Runs with PBEsol in the unnamed plane-wave code are used to locate the pressure at which the mean nearest-neighbour distance of Al (fcc) equals 2.689 Å, within 0.008 Å. Runs can be set up at 0, 5, 10, 15 and 20 GPa. Intermediate settings are not possible.

Starting at 0 GPa, the result is 2.839 Å. So far the value is too high. The next run uses 10 GPa, chosen because pressure usually brings the atoms closer together. It gives 2.748 Å.

A straight line through the last two runs reaches the target at about 16.5 GPa. Nearest available setting 15 GPa: 2.715 Å. A linear estimate gives about 18.9 GPa. Run at 20 GPa, nearest possible: 2.685 Å. That meets the target 2.689 Å within tolerance. Search stopped after four runs.